The pressure at which the density of Hf (hcp) reaches 13.36 g/cm³, within 0.03 g/cm³, is determined from r2SCAN calculations performed with GPAW. No settings other than 0, 1.5, 3 and 4.5 GPa were available for the calculations.

The search is started at 0 GPa, where 13.20 g/cm³ is obtained.

The value obtained so far was too low. Since pressure raises the density, the search was moved to 1.5 GPa, where 13.37 g/cm³ was obtained. With 13.37 g/cm³ at 1.5 GPa, the target is reached. In total, two runs were required.